Using rev-vdW-DF2 in VASP, we calculate the Young's modulus of 15 crystals of two elements one by one until one reaches 114 GPa, within 5 GPa.

The following table collects the volume per atom of the candidates from earlier calculations.

| candidate | structure | volume per atom (Å³) |
|---|---|---|
| RuSe2 | Pa-3 | 17.81 |
| SnS | rock salt | 24.53 |
| ZnO | wurtzite | 12.14 |
| GaTe | R3m | 30.67 |
| TlI | Cmcm | 38.96 |
| HfTe2 | Pa-3 | 29.45 |
| PbSe | P6_3mc | 31.96 |
| BP | R3m | 15.94 |
| YGa3 | Cu3Au type | 19.20 |
| TiSe2 | P6_3/mmc | 21.97 |
| NiPd3 | Cu3Au type | 13.99 |
| AlSe | R3m | 25.08 |
| MgSe2 | Pa-3 | 22.52 |
| SiSe2 | I-42d | 25.62 |
| SiSe2 | CdI2 type | 21.64 |

Earlier data on crystals of two elements show a tendency that helps here. Those with a larger volume per atom mostly have a lower Young's modulus, and the next candidate is chosen accordingly.

We begin with GaTe. Its Young's modulus comes out as 39 GPa. The value is too low. A smaller volume per atom should help, so SiSe2 (CdI2 type) (21.64 Å³) is next. Its result is 65 GPa. That is too low, so the next candidate has a smaller volume per atom: BP, with 15.94 Å³. It gives 116 GPa. That is within the tolerance of the target, and this crystal is the one we wanted.